Among 15 crystals that contain indium, I looked for one with a band gap of 0.46 eV, within 0.10 eV, calculating one at a time with TPSS in VASP. These calculations start from structures that had already been relaxed with PBEsol.

For guidance I had the mean atomic mass of all candidates already, as in this table.

| candidate | mean atomic mass (u) |
|---|---|
| In2CdO4 (spinel) | 58.01 |
| MgIn2Si2 (P4mm) | 62.02 |
| InN (rock salt) | 64.41 |
| ScAl4InN6 (Cm) | 29.31 |
| InCuO2 (R-3m) | 52.59 |
| Al2InSb2As (I-4m2) | 81.20 |
| GaInSb2 (P-4m2) | 107.02 |
| GaInBiP (Pmm2) | 106.12 |
| ScAl2InO6 (P-3m1) | 30.97 |
| InAlSb2 (P3m1) | 96.33 |
| Y2Al3In3N8 (R-3m) | 44.70 |
| AlGa2InSbAs3 (Pmm2) | 78.47 |
| Al2InBSb2P2 (Pmm2) | 60.63 |
| InCuO (Cmme) | 64.79 |
| InAlN2 (Pmc2_1) | 42.45 |

For crystals that contain indium, previous results suggest that the mean atomic mass and the band gap mostly move in opposite directions. Candidates with a higher mean atomic mass should therefore have a smaller band gap, and I chose on that basis.

I started with ScAl4InN6, which gave 2.86 eV. Since the result was too high, I moved to a crystal with a higher mean atomic mass, Al2InSb2As (81.20 u), and got 0.54 eV. That puts it within the tolerance, so I stopped the search with this crystal.